The task is to find, among 11 crystals that contain potassium, a crystal whose minimum direct gap is 0.90 eV, within 0.07 eV. Each candidate is calculated in turn with LDA as implemented in CP2K 2026.2. The crystal structures had been relaxed with PBE before these calculations.

For all candidates, the mean atomic mass is known in advance, as given in the following table.

| candidate | structure | mean atomic mass (u) |
|---|---|---|
| K2CdSiSe4 | I-4 | 66.82 |
| K3SbS4 | Cmc2_1 | 45.91 |
| KZr2BiO6 | Pmm2 | 52.65 |
| KAs4BrO6 | P6/mmm | 42.89 |
| K2SnPbICl5 | Pmmm | 70.83 |
| RbK3F4 | Cmmm | 34.84 |
| KLaZr2O6 | Pmm2 | 45.64 |
| KLaZr2O6 | Amm2 | 45.64 |
| KAs4ClO6 | P6/mmm | 39.19 |
| KTi2BiO6 | Amm2 | 43.98 |
| K3ICl2 | P-6m2 | 52.52 |

Earlier results for crystals that contain potassium show a tendency for the minimum direct gap to be smaller when the mean atomic mass is higher. This is used to guide the selection.

We start with RbK3F4, which gives 5.47 eV.

The value exceeds the target, so we turn to a higher mean atomic mass and calculate K2SnPbICl5 (70.83 u), which yields 0.92 eV.

For K2SnPbICl5 we obtain 0.92 eV, which meets the target after two runs.